# Adjusting pressure to reach a target lattice parameter c in Li2TaNbO6 (R-3)

At which pressure does the lattice parameter c of Li2TaNbO6 (R-3) reach 13.5703 Å, within 0.0080 Å? We answer this with calculations using PBEsol in VASP. For this question, the set of allowed settings is fixed: 0, 2, 4, 6 and 8 GPa.

The first setting tried is 0 GPa, which gives 13.7264 Å. At this point the result is too high. It is known that pressure usually shortens the lattice parameters. Applying this, the next setting is 2 GPa, and the run gives 13.6826 Å. The linear estimate from the last two runs is about 7.1 GPa. At 8 GPa, the nearest available setting, the result is 13.5654 Å. This is within the tolerance, so the search ends.